## Adjustment of share of S replaced by Se to set the volume per atom of SiS2 (I-42d)

Calculations with PBE in VASP were used to find the share of S replaced by Se giving SiS2 (I-42d) a volume per atom of 25.299 Å³, within 0.200 Å³. Only the settings 0, 25, 50, 75 and 100 % were available for the runs.

The run at 100 % came first and gave 27.443 Å³.

After the first run at an extreme setting gave a value that was too high, the search was limited to settings on one side. The result for 50 % was 25.292 Å³.

The value lay within the tolerance, which ended the search.

Interpolation between the runs put the exact value of 25.299 Å³ at about 50.2 %.